## Minimum direct gap of ZnS (P6_3mc) as a function of biaxial strain in the (11-20) plane

The question addressed here is at which biaxial strain in the (11-20) plane the minimum direct gap of ZnS (P6_3mc) comes to 3.177 eV, allowing a deviation of 0.020 eV. Calculations with HSE06, run in VASP, are used to answer it. The settings available for runs are -2.4, -1.2, 0, +1.2 and +2.4 %, and each run uses exactly one of them.

The first run, at 0 %, gives 3.323 eV. This is too high, and a single run does not show which way to move, so a second run is made at +2.4 %, which gives 3.020 eV.

Drawing a straight line through the two most recent results puts the target at about +1.2 %. The closest setting that can be used is +1.2 %, which gives 3.178 eV. The result falls within the tolerance around the target 3.177 eV, which ended the search after three runs.